This section searches for the biaxial strain in the (0001) plane that gives Ba2CuO2F (R-3m) a band gap of 3.05 eV, with a tolerance of 0.01 eV. All runs use TASK, as implemented in VASP 6.6.1. The structures used here had been relaxed with r2SCAN in a previous step. The available settings are limited to -1, 0, +1 and +2 %.

At 0 %, the first run yields 3.19 eV. This exceeds the target. A second run at +1 % is needed to find the direction, and it gives 3.13 eV. Drawing a straight line through the last two results gives about +2.3 % for the target. We use +2 %, the nearest available setting, and obtain 3.06 eV. The target value 3.05 eV is reached within the tolerance, which ends the search.